**Target bulk modulus: a search over crystals of four elements**

The aim is to find, among 16 crystals of four elements, one with a bulk modulus of 55 GPa ± 6 GPa. Candidates are calculated one by one with PET-OMAD-S in UPET.

For each candidate, the formation energy from earlier calculations is shown in the table.

```
candidate,formation energy (eV/atom)
Y2AlInN4 (P2/m),-1.1063
RbLaAl2As2 (Pm),-0.4638
Al4Ga2Sb3As3 (Cm),-0.2329
Li4CuAg3S4 (I-42m),-0.6855
Na3As2PI2 (Fmm2),-0.4689
AlGaInP3 (P3m1),-0.3665
CaAl2SiPb (P3m1),-0.1648
Pd2Pt2SiGe3 (I4mm),-0.4724
CdCu2GeTe4 (I-4),-0.1090
Sc3Cu2AuSi3 (Amm2),-0.7713
TlAu3IN (P3m1),0.4207
Li4Cu3AgS4 (I-42m),-0.7166
ZnAlInSe4 (I-4),-0.6779
CuAgAs2S2 (Pmc2_1),-0.1122
Y2Sc2InN5 (R3m),-1.5191
Cs3RbPd2C4 (Cm),0.0586
```

Earlier data on crystals of four elements show a trend. A higher formation energy mostly comes with a lower bulk modulus.

1. We start with CuAgAs2S2, which gives 64 GPa.
2. To bring the value down, a crystal with a higher formation energy is chosen. This is CdCu2GeTe4 (-0.1090 eV/atom), which gives 51 GPa.

This crystal is the one that was looked for.